Target: a Fermi velocity of 3.05 ×10⁵ m/s for FeS (P4/nmm), within 0.01 ×10⁵ m/s. The setting varied is biaxial strain in the (001) plane, and the Fermi velocity is calculated with PBE+D3(BJ) using VASP. Only the following settings can be checked: -0.8, 0, +0.8 and +1.6 %.

At 0 %, the starting point, the result is 3.11 ×10⁵ m/s. That is too high, and one run does not show which way to go. A second run at +1.6 % gives 2.98 ×10⁵ m/s.

On a linear estimate the target lies at about +0.74 %. Running at the nearest available setting, +0.8 %, yields 3.05 ×10⁵ m/s. That is within tolerance of the target, so the search stops here.